# Finding the share of Se replaced by Te that gives NbSeS (single layer) a target mean nearest-neighbour distance

Here we search for the share of Se replaced by Te that brings the mean nearest-neighbour distance of NbSeS (single layer) to 2.5228 Å within 0.0030 Å, using PET-MAD-S 1.6 in UPET. Only 0, 25, 50, 75 and 100 % can be chosen as settings for a run.

At 0 %, the starting point, the result is 2.5073 Å. The first run used a setting at one end of the range, and its value came out too low. That leaves only settings on one side, so the next run uses 25 %, which gives 2.5217 Å. With this, we are within the tolerance of the target, and no further runs are needed.